Screen of crystals that contain titanium by density

The target is a density of 8.7 g/cm³, with a tolerance of 0.2 g/cm³, among 13 crystals that contain titanium. Each candidate is calculated in turn with PBE+U in the unnamed code.

The mean atomic mass is already known for every candidate and is listed below.

\begin{tabular}{lrr}
\hline
candidate & structure & mean atomic mass (u) \\
\hline
HfTi2Pb3O9 & P4/mmm & 69.32 \\
TiSiO4 & P4\_122 & 23.32 \\
HfTiO4 & P-42\_1m & 48.39 \\
Hf3TiO8 & I-42m & 59.28 \\
PbTiO3 & cubic perovskite & 60.61 \\
TiO2 & P4\_2/nmc & 26.62 \\
HfTiO4 & P-4m2 & 48.39 \\
Ba2HfTiO6 & Pmm2 & 59.70 \\
Ba2TiPbO6 & P4/mmm & 62.57 \\
Ba2ZrTiO6 & P4/mmm & 50.97 \\
Ba2TiSnO6 & Pmm2 & 53.72 \\
SrCaTi2O6 & Pmm2 & 31.94 \\
La2TiPbO6 & R-3 & 62.89 \\
\hline
\end{tabular}

Within crystals that contain titanium, earlier results point to a higher density for those with a higher mean atomic mass, in most cases. This serves as a guide in the search. A first calculation for La2TiPbO6 yields a density of 6.8 g/cm³. With the result too low, HfTi2Pb3O9 follows, having a higher mean atomic mass of 69.32 u. It gives 8.7 g/cm³. With this result, the search has found its crystal.